Tuning the density of Rb2KNb3O9 (P3m1) by pressure

The target is a density of 5.2 g/cm³ for Rb2KNb3O9 (P3m1), with a tolerance of 0.1 g/cm³. The setting varied is pressure, and each point is calculated with HSE06 in VASP. No settings other than 0, 3, 6 and 12 GPa can be run.

The first run, at 12 GPa, gives 5.7 g/cm³. Because pressure raises the density, a value that is too high points to 6 GPa as the next setting. That run gives 5.5 g/cm³. A linear estimate from the last two points gives about -3.0 GPa. The closest setting available, 0 GPa, gives 5.2 g/cm³. This is within the tolerance, so the search ends after three runs.

All runs described above are listed below in the order they were made.

```
pressure (GPa)	density (g/cm³)
12	5.7
6	5.5
0	5.2
```